## Screening crystals of space group I-4m2 that contain germanium by density of states near the Fermi level

Here we search 11 crystals of space group I-4m2 that contain germanium for a density of states near the Fermi level of 0.37 states/eV per atom, to within 0.01 states/eV per atom. Each candidate is calculated in turn with PBE, using the unnamed plane-wave code. Here is the mean nearest-neighbour distance for each candidate, taken from earlier calculations.

| candidate | mean nearest-neighbour distance (Å) |
|---|---|
| LaSiGe | 2.7141 |
| GeAs2Te2S2 | 2.6999 |
| Si3GeC2 | 2.0024 |
| GeSn3C2 | 2.3190 |
| GePb3C2 | 2.4350 |
| HfSi4Ge5 | 2.4497 |
| LaGeSn | 2.8849 |
| GePb2 | 2.8478 |
| Si4Ge5Pb | 2.4693 |
| SiGe | 2.5902 |
| ZrSi4Ge5 | 2.4510 |

Among crystals of space group I-4m2 that contain germanium, a larger mean nearest-neighbour distance has mostly gone with a higher density of states near the Fermi level in earlier results. That is used here to pick candidates.

We start with GeAs2Te2S2. Its density of states near the Fermi level comes out at 0.53 states/eV per atom.

Too high, so the next pick has a smaller mean nearest-neighbour distance. That is GePb3C2, at 2.4350 Å, and it comes out at 0.25 states/eV per atom.

By a straight line through the two latest points, the target corresponds to a mean nearest-neighbour distance of about 2.5485 Å. We pick SiGe, at 2.5902 Å, and get 0.37 states/eV per atom.

This crystal meets the target, so the search is done.